## A wanted surface energy among films that contain thorium

The search covers 11 films that contain thorium and looks for a surface energy of 2.2 J/m² ± 0.1 J/m². Each candidate gets its own r2SCAN calculation in the unnamed plane-wave code. The mean nearest-neighbour distance of each candidate is known from earlier calculations and appears below.

| candidate | crystal structure | film | mean nearest-neighbour distance (Å) |
|---|---|---|---|
| Th3Na(111) | Cu3Au type | 11.4 Å | 3.4139 |
| Th3Y(111) | Cu3Au type | 11.5 Å | 3.4627 |
| ThPb(11-20) | R-3m | 5.2 Å | 3.3271 |
| Th3LaZn2(110) | Fmm2 | 9.7 Å | 2.9757 |
| ThCl4(110) | I4_1/amd | 11.9 Å | 2.6935 |
| ThBi2(100) | P4/nmm | 11.3 Å | 3.2101 |
| ThN(001) | rock salt | 7.7 Å | 2.5193 |
| ThRhSi3(100) | I4mm | 4.2 Å | 2.5411 |
| Th3Ge2(101) | P4/mbm | 7.3 Å | 2.8990 |
| ThAgPO(100) | P4/nmm | 4.0 Å | 2.3957 |
| ThB6(311) | Pm-3m | 6.2 Å | 1.8123 |

In films that contain thorium, a larger mean nearest-neighbour distance usually comes with a lower surface energy, according to earlier results. The search relies on this.

The first calculation treats Th3Na(111) and yields 0.8 J/m².

That is too low, so the next candidate has a smaller mean nearest-neighbour distance: ThAgPO(100), at 2.3957 Å. It gives 1.2 J/m².

The result falls short of the target. We move to a smaller mean nearest-neighbour distance and pick ThB6(311) (1.8123 Å), which gives 2.2 J/m².

This crystal is the one the search looks for, and the search ends after three runs.